Search among crystals of space group R-3m for a given density

This entry records a search among 12 crystals of space group R-3m for one with a density of 3.4 g/cm³, to within 0.2 g/cm³. Candidates are calculated one after another using r2SCAN in the unnamed code.

For all candidates, the mean atomic mass is available in advance. The values are as follows.

<table>
<tr><th>candidate</th><th>mean atomic mass (u)</th></tr>
<tr><td>ScVN2</td><td>31.0</td></tr>
<tr><td>HfTiN2</td><td>63.6</td></tr>
<tr><td>InAgSeS</td><td>83.4</td></tr>
<tr><td>V2AlC</td><td>35.2</td></tr>
<tr><td>InAg2</td><td>110.2</td></tr>
<tr><td>Ge2SeS</td><td>64.1</td></tr>
<tr><td>Hg2BiBr</td><td>172.5</td></tr>
<tr><td>NaAu4Sb2</td><td>150.6</td></tr>
<tr><td>Cs2Pb2O3</td><td>104.0</td></tr>
<tr><td>Li3Zn2</td><td>30.3</td></tr>
<tr><td>Ti3Co4Ag</td><td>60.9</td></tr>
<tr><td>Sn2SeS</td><td>87.1</td></tr>
</table>

Previous results for crystals of space group R-3m point to a common tendency, namely that a higher mean atomic mass mostly accompanies a higher density. This informs the choice. First, Sn2SeS was calculated, giving 5.6 g/cm³. Too high. Following the rule of thumb, V2AlC was chosen next for its lower mean atomic mass of 35.2 u, and it gave 4.8 g/cm³. The value lies above the target. The next calculation was for Li3Zn2, which has a lower mean atomic mass (30.3 u), and the result was 3.4 g/cm³. The result matches the target of 3.4 g/cm³, so this is the crystal that was looked for. The search took three runs.